There are 14 crystals of four elements to choose from. The target is a formation energy of -0.55 eV/atom, with a tolerance of 0.09 eV/atom. The candidates are calculated one after another with PBE in VASP 6.6.1. The following table gives the mean atomic mass of each candidate, which is already known.

\begin{tabular}{lrr}
\hline
candidate & structure & mean atomic mass (u) \\
\hline
NaSc2AgSe4 & P4/mmm & 67.08 \\
DyV2Fe5Co5 & Imm2 & 64.48 \\
Cd2CuAuPb2 & F222 & 149.96 \\
Sc4FeCo3Rh4 & P2/m & 68.68 \\
Na2NbBiO6 & R3 & 44.39 \\
YMgCdAu & F-43m & 105.65 \\
SmFe2Ni3P3 & Cmcm & 59.01 \\
Al2Ga3InP6 & P3m1 & 46.98 \\
SrTiAl2O6 & P4/mmm & 28.54 \\
Nd6NiGe2S14 & P3 & 66.01 \\
La12AlGaAs2 & I4/mmm & 119.59 \\
ZrTiZn2O6 & R-3 & 36.58 \\
Ni2Pd2PtSi3 & Pm & 76.20 \\
BaMgC2O6 & R-3m & 28.17 \\
\hline
\end{tabular}

Among crystals of four elements, a higher mean atomic mass mostly goes with a higher formation energy. This is known from earlier results. It helps us choose the next candidate. The first candidate is SmFe2Ni3P3. Its formation energy comes out as -0.75 eV/atom. The result falls short of the target. The next crystal needs a higher mean atomic mass. NaSc2AgSe4 fits this with 67.08 u. Its result is -1.16 eV/atom. Against the rule of thumb, NaSc2AgSe4 moved the result away from the target. This shows that the mean atomic mass is not all that counts. The search is not finished yet. Since the value is too low, the search moves to a higher mean atomic mass. The next candidate is Ni2Pd2PtSi3, with 76.20 u. It gives -0.41 eV/atom. I drew a straight line through the last two results. It meets the target at a mean atomic mass of roughly 74.50 u. Sc4FeCo3Rh4 is nearest to this, with 68.68 u, and gives -0.54 eV/atom. The target of -0.55 eV/atom is met within the tolerance. The search over crystals took four runs.